# Minimum direct gap among crystals that contain tellurium

Target: a minimum direct gap of 2.22 eV, within 0.09 eV. Candidates: 14 crystals that contain tellurium. Method: r2SCAN in GPAW, one calculation at a time. A relaxation with PBEsol preceded these calculations.

The mean atomic mass is known for all of them. It is listed below.

| candidate | structure | mean atomic mass (u) |
|---|---|---|
| CdPbTe2O6 | Pm | 67.08 |
| MgTe3 | P-42_1m | 101.78 |
| MgZn2Te3 | P3m1 | 89.64 |
| Cd3Te2Se | I-4m2 | 111.90 |
| LiYTe2 | R-3m | 87.76 |
| Cd2Pb3Te5 | C2/m | 148.44 |
| Cs2TeCl6 | Fm-3m | 67.35 |
| Cs2HgTe2 | Pbam | 144.32 |
| Mg3Te2Se | P-6m2 | 67.85 |
| Cd6Te5Se | Cm | 115.95 |
| MgHgTeSe | P3m1 | 107.87 |
| Mg2ZnCdTe4 | P-42m | 92.10 |
| BaLiTeF | P4/nmm | 72.72 |
| KLiTe | P6_3/mmc | 57.88 |

For crystals that contain tellurium, a higher mean atomic mass mostly goes with a smaller minimum direct gap. We use this to pick the next candidate.

Start with LiYTe2. Result: 2.39 eV. The result is above the target. So the next pick is Mg2ZnCdTe4, with a higher mean atomic mass of 92.10 u. It gives 2.13 eV. Mg2ZnCdTe4 reaches the target with 2.13 eV.